## The mean nearest-neighbour distance of GaBSbAs (R3m) as a function of biaxial strain in the (0001) plane

We searched for the biaxial strain in the (0001) plane that brought the mean nearest-neighbour distance of GaBSbAs (R3m) to 2.236 Å, to within 0.001 Å, using PBEsol calculations in Quantum ESPRESSO. Only a fixed set of settings was available for the simulations: 0, +0.8, +1.6 and +2.4 %.

At +0.8 %, the starting point, the result was 2.228 Å.

The value so far was too low. Since stretching a crystal usually moves its atoms apart, the next run used +1.6 %, which gave 2.236 Å.

The value was within the tolerance of the target, which ended the search after two runs.